My question here is which of 11 crystals of space group Fdd2 reaches a mean nearest-neighbour distance of 2.11 Å, with a tolerance of 0.03 Å. I answered it by calculating candidates one after another with PET-OMat-S in UPET.

The table below gives the mean atomic mass of every candidate, which was known before the search began.

| candidate | mean atomic mass (u) |
|---|---|
| La2AlPd2 | 103.5 |
| NbVN2 | 43.0 |
| ZrHfN2 | 74.4 |
| TaNbN2 | 75.5 |
| Sr3As2 | 82.5 |
| TiAlAs | 49.9 |
| Al2O3 | 20.4 |
| VSiGe | 50.6 |
| CoCuSb4 | 101.6 |
| Au2O3 | 88.4 |
| TiGaSb | 79.8 |

Earlier results for crystals of space group Fdd2 show that those with a higher mean atomic mass mostly have a larger mean nearest-neighbour distance. I use this to guide the choice of the next candidate.

A first calculation, for VSiGe, gives 2.52 Å.

The result is above the target. Moving to a lower mean atomic mass, I took Al2O3, at 20.4 u, which gives 1.82 Å.

This is too low, so I turned to a crystal with a higher mean atomic mass: NbVN2, whose mean atomic mass is 43.0 u. It gives 2.11 Å.

This crystal is the one sought, and three runs were enough to find it.